The task: find the pressure that gives Zr2HfO6 (Immm) a lattice parameter c of 10.5521 Å, within 0.0050 Å. We calculate with LDA in VASP. Our data set gives results at 0, 2.5, 5 and 7.5 GPa only.

The first run, at 0 GPa, gives 10.6426 Å. Our current result is too high. Because pressure usually shortens the lattice parameters, we choose 5 GPa next. That run gives 10.5810 Å. The last two runs give a linear estimate of about 7.3 GPa. We choose 7.5 GPa, the closest setting, and find 10.5519 Å. That is close enough to 10.5521 Å, and we stop here after three runs.